The task is to find, among 14 crystals of space group P2_1/c that contain oxygen, a crystal with a band gap of 3.692 eV, within 0.200 eV. We calculate the band gap for one candidate after another, with PBEsol in GPAW 26.7.0. Each candidate comes with a known mean atomic mass, listed here.

| candidate | mean atomic mass (u) |
|---|---|
| HfNbO4 | 56 |
| NbNO | 41 |
| CO2 | 15 |
| SrCrO4 | 34 |
| SiO2 | 20 |
| ZrO2 | 41 |
| Zn3P2O8 | 30 |
| MgVBiO5 | 46 |
| CaMgO4 | 21 |
| SnO2 | 50 |
| BiSbO4 | 66 |
| Pb2O3 | 92 |
| GeO2 | 35 |
| HfVO4 | 49 |

In earlier results for crystals of space group P2_1/c that contain oxygen, crystals whose mean atomic mass is higher mostly have a band gap that is smaller. This gives us a reasonable order in which to try the candidates.

1. The first candidate is BiSbO4, and its band gap comes out as 1.520 eV.
2. We are below the target, and a crystal with a lower mean atomic mass comes next: NbNO, at 41 u. Its result is 1.558 eV.
3. Since the value is too low, the next candidate should have a lower mean atomic mass. We take SiO2, with 20 u, which gives 5.836 eV.
4. A linear estimate gives a mean atomic mass of about 31 u. Among the remaining candidates, Zn3P2O8 comes closest at 30 u. It gives 3.568 eV.

This is close enough to the target, so we have found the crystal in question.